Worked exercise: screening crystals of space group C2/m that contain oxygen for a given density

The target was a density of 4.577 g/cm³, with a tolerance of 0.100 g/cm³, and the candidates were 14 crystals of space group C2/m that contain oxygen. Each run used PBE in GPAW and covered a single candidate. The table below listed the candidates with their mean atomic mass, which was known before the search began.

```
candidate	mean atomic mass (u)
LaYCu2O4	52.4
Ge3SnO8	38.7
Sr2TaInO6	56.7
Bi4PBrO4	101.1
V2Cd2O7	39.9
Pb6Te5O	158.1
MgZnO2	30.4
HfGe3O8	43.7
NaNiO2	28.4
MgGeO3	29.0
BaBiO3	78.9
HfTi3O8	37.5
Sr2SnPbO6	59.7
AlInCu2O4	41.6
```

Earlier data on crystals of space group C2/m that contain oxygen showed a higher mean atomic mass mostly paired with a higher density. The next candidate was chosen with this in mind.

We began with MgZnO2 and obtained 5.115 g/cm³. Being too high, the result led to the choice of NaNiO2, a crystal with a lower mean atomic mass of 28.4 u, which yielded 4.609 g/cm³. This crystal fell within the tolerance, so the search was complete after two runs.